## Screening crystals of space group P6_3/mmc by formation energy

We look for a formation energy of -0.32 eV/atom, within 0.02 eV/atom, among 8 crystals of space group P6_3/mmc, calculating one candidate at a time with PBEsol+D3 in GPAW.

Here is the volume per atom of each candidate, as found in earlier calculations.

| candidate | volume per atom (Å³) |
|---|---|
| CaCuAs | 18.708 |
| SrAl2As2 | 24.017 |
| KCuP | 21.786 |
| GaTe | 28.985 |
| SrAl2Bi2 | 30.942 |
| KZnP | 23.313 |
| SrAl2P2 | 22.052 |
| CaCuP | 17.338 |

Earlier results show a rule for crystals of space group P6_3/mmc: if the volume per atom is larger, the formation energy is mostly higher too. The choice follows this rule.

1. We start with KZnP. Its formation energy comes out as -0.46 eV/atom.
2. Too low. We pick a crystal with a larger volume per atom, SrAl2As2 (24.017 Å³), and get -0.67 eV/atom.
3. The result for SrAl2As2 moved away from the target, against the rule of thumb, so volume per atom is not all that counts. We continue the search. Since the value is too low, the next candidate has a larger volume per atom: SrAl2Bi2 with 30.942 Å³, giving -0.28 eV/atom.
4. From the last two results, a linear estimate gives a volume per atom of about 30.232 Å³. We take GaTe, the nearest remaining crystal at 28.985 Å³, and get -0.32 eV/atom.

This is the crystal we were looking for.